Biaxial strain in the (100) plane and the band gap of Mg2Zn2SeS3 (Amm2)

The task is to find the biaxial strain in the (100) plane at which the band gap of Mg2Zn2SeS3 (Amm2) reaches 3.22 eV, within 0.01 eV. HSE06@PBE calculations in GPAW provide the answer. The crystal structures come from an earlier relaxation with PBE. We can run calculations only at -2, -1, 0, +1 and +2 %.

A first calculation at 0 % returns 3.10 eV. With the value too low and only one run done, we test -1 % to find the direction. It returns 3.22 eV. That meets the target of 3.22 eV within the tolerance, and the search stops.